I searched 10 crystals of four elements for one with an effective hole mass of 0.361 mₑ, allowing 0.030 mₑ either way. The effective hole mass of each candidate came from a separate PBE+D3(BJ) calculation in GPAW. Earlier calculations give the band gap for every candidate, listed here:

```
candidate	structure	band gap (eV)
ZrSn3Se2S6	C2/m	0.34
ScNbP2I2	Pm	0.56
Ga8Te2Se5S	Pm	0.59
In3SbSe4S2	Cm	0.45
Al2GaAs2P	I-4m2	1.41
Zn3Bi2S2Cl8	C2/m	2.66
MnPbI2Cl2	P2/m	1.65
GaInTeSe	R3m	0.39
Sb8Te3Se2S7	Pm	0.54
LuTlPI	R3m	1.58
```

Among crystals of four elements, a larger band gap has mostly gone with a larger effective hole mass in earlier results. I used that to guide the choice. I started with In3SbSe4S2, which gives 0.543 mₑ. Too high, so the next choice is a crystal whose band gap is smaller. That is ZrSn3Se2S6, at 0.34 eV, and it comes out at 0.376 mₑ. At 0.376 mₑ, the result for ZrSn3Se2S6 is within the tolerance, and the search stops after two runs.